For CoNi4Cu2Pt (P3m1), the density is to be brought to 10.806 g/cm³, within 0.030 g/cm³, by varying the pressure. Calculations with CHGNet 0.3.0 in the chgnet package supply the values. Calculations are available only at 0, 2.5, 5 and 7.5 GPa.

The first run, at 2.5 GPa, gives 10.897 g/cm³. So far the result is too high. It is known that pressure raises the density. The search therefore moves to 0 GPa, which gives 10.752 g/cm³. The results for 0 GPa and 2.5 GPa, two neighbouring settings, enclose the target of 10.806 g/cm³, yet neither is within the tolerance. No setting is found. The best available is 0 GPa, with 10.752 g/cm³. Linear interpolation between the two suggests about 0.9 GPa.